Target: density of 4.012 g/cm³ (tolerance 0.200 g/cm³). Candidates: 9 crystals that contain lithium. Method: PET-OMAD-S, UPET 0.3.1, one candidate per run.

Each candidate is listed with its known mean atomic mass.

| candidate | structure | mean atomic mass (u) |
|---|---|---|
| Li6AlCu | P-6m2 | 16.52 |
| NaLi3O2 | Pn-3m | 12.63 |
| LiMg | CsCl type | 15.62 |
| BaLiP | P6_3/mmc | 58.41 |
| LiVO2 | R-3m | 22.47 |
| NaLi3Cr2O8 | C2/m | 19.70 |
| LiBi6Se8 | R-3 | 126.17 |
| LiPt2S3 | R-3m | 82.21 |
| LiZn2O3 | C2/c | 30.95 |

In earlier results for crystals that contain lithium, mean atomic mass and density mostly rise together: a higher mean atomic mass means a higher density. This informs which candidate is tried.

LiMg is calculated first. Result: 1.310 g/cm³.

This is too low, so a crystal with a higher mean atomic mass is next: BaLiP, with 58.41 u. It gives 3.913 g/cm³.

This crystal is the one that was looked for.